Among 8 crystals that contain oxygen, we look for one with a volume per atom of 8.826 Å³ within 0.300 Å³. The volume per atom is calculated for one candidate at a time with PBEsol in the unnamed plane-wave code. For all candidates, the mean atomic mass is known in advance, as listed below.

```
candidate         structure  mean atomic mass (u)
Ba2SiO4                Pnma                 52.39
BaRuO3     cubic perovskite                 57.28
VPO4                   Cmmm                 24.32
Sr2NbAlO6             Fm-3m                 39.11
Cs2TaNbO6            P4/mmm                 63.57
MgCoSn2O4                Cm                 48.08
Ba3Au2O6             I4/mmm                 81.99
MgCrO2                 R-3m                 27.07
```

The choice of candidates is guided by earlier results for crystals that contain oxygen. In these, the volume per atom is mostly larger when the mean atomic mass is higher. Candidate 1 is BaRuO3. Its volume per atom is 12.525 Å³. This result is too high, so the next candidate should have a lower mean atomic mass. It is MgCrO2, with a mean atomic mass of 27.07 u, and gives 9.030 Å³. This crystal is the one that was sought. Its value matches the target of 8.826 Å³ within the tolerance.